**Finding the pressure at which SnSiO4 (C2) reaches a given minimum direct gap**

Aim: find the pressure at which SnSiO4 (C2) has a minimum direct gap of 2.87 eV (tolerance 0.02 eV). Method: LDA, run in GPAW. The available settings are 0, 1.5, 3 and 6 GPa. No runs are possible between or beyond them.

Run 1, at 3 GPa, gives 2.80 eV. The value is too low, but a single run gives no direction. Tried 6 GPa next and got 2.06 eV. Since the last step went away from the target, the next run is at 1.5 GPa, on the other side. It gives 2.92 eV. Between 1.5 GPa and 3 GPa there is no further setting, and the target of 2.87 eV sits between them. Neither result is within tolerance. Nearest: 1.5 GPa, giving 2.92 eV. Interpolating linearly gives about 2.1 GPa.

Summary of the runs above, earliest first.

| pressure (GPa) | minimum direct gap (eV) |
|---|---|
| 3 | 2.80 |
| 6 | 2.06 |
| 1.5 | 2.92 |